# The strain along [0001] under uniaxial stress at which TiS2 (P6_3/mmc) reaches a given volume per atom

This part of the data set asks at which strain along [0001] under uniaxial stress the volume per atom of TiS2 (P6_3/mmc) reaches 19.556 Å³, within 0.010 Å³. The answer comes from calculations with rVV10 in Quantum ESPRESSO 7.5. Calculations exist at -1.5, -1, -0.5 and 0 %. Settings in between were not run.

The search starts at 0 %, where the result is 19.646 Å³. The current value is too high, and stretching a crystal usually gives it more volume. The search therefore moves to −1 %, which gives 19.474 Å³. A straight line through the last two runs reaches the target at about −0.52 %. The nearest available setting is −0.5 %, which gives 19.551 Å³. This is within the tolerance, and the search ends after three runs.